Which share of Na replaced by Li gives NaH (rock salt) a density of 0.866 g/cm³ within 0.040 g/cm³? Runs with vdW-DF-cx in SIESTA 5.4.2 answer this. Only the settings 0, 25, 50, 75 and 100 % are available for runs.

At 100 %: 0.793 g/cm³. The first run used the extreme setting, and its value was too low, so only settings on one side remain. Next is 75 %, giving 0.990 g/cm³. No setting meets the target of 0.866 g/cm³. The neighbouring settings 75 % and 100 % bracket it, but neither is within tolerance. Closest is 100 % with 0.793 g/cm³. A linear interpolation reaches the target at about 91 %.